# Biaxial strain in the (001) plane needed for a chosen density in CeO2 (fluorite)

The aim here is to find the biaxial strain in the (001) plane at which CeO2 (fluorite) has a density of 7.19 g/cm³, to within 0.01 g/cm³. The runs were done with PET-OMat-S+D3(BJ) in UPET. Calculations are available only at the following settings: -1, -0.5, 0, +0.5 and +1 %.

The search begins at 0 %, which gives 7.13 g/cm³. The value so far is too low. Since stretching a crystal usually lowers its density, the next setting to try is −1 %, which gives 7.24 g/cm³.

From the last two runs, a linear estimate places the target at about −0.55 %. At −0.5 %, the closest available setting, the result is 7.19 g/cm³. The search is finished: the result lies within the tolerance, reached in three runs.

Each run discussed above appears in the table below, in the order it was performed.

| strain (%) | density (g/cm³) |
|---|---|
| 0 | 7.13 |
| −1 | 7.24 |
| −0.5 | 7.19 |